Finding the strain along [001] under uniaxial stress at which SiO2 (rutile) has the desired volume per atom

Calculations with non-SCC DFTB, run in DFTB+, are used to find the strain along [001] under uniaxial stress that gives SiO2 (rutile) a volume per atom of 7.48 Å³ within 0.01 Å³. Only the settings -3, -2, -1 and 0 % are available for runs.

Starting at −2 %, the result is 7.41 Å³. As stretching a crystal usually gives it more volume, and the present result is too low, the setting −1 % lies on the appropriate side. Its run gives 7.44 Å³. From a straight line through the last two points, about +0.3 % is expected to meet the target. The nearest setting is 0 %, and it gives 7.48 Å³. The result lies within the tolerance of the target value, so the search is complete after three runs.